This section finds the pressure that gives Mg2CdSn5O8 (Pm) a lattice parameter b of 3.55 Å. The tolerance is 0.01 Å. r2SCAN+D3(BJ) calculations in VASP are used. Only the settings 0, 2, 4 and 6 GPa can be used.

The first run, at 6 GPa, gives 3.47 Å.

The value so far is too low. Since pressure usually shortens the lattice parameters, the next setting is 4 GPa. It gives 3.51 Å.

A linear estimate from the last two runs puts the target near 2.0 GPa. We run at 2 GPa, the closest setting, and get 3.55 Å.

The target is met within the tolerance, and the search is complete.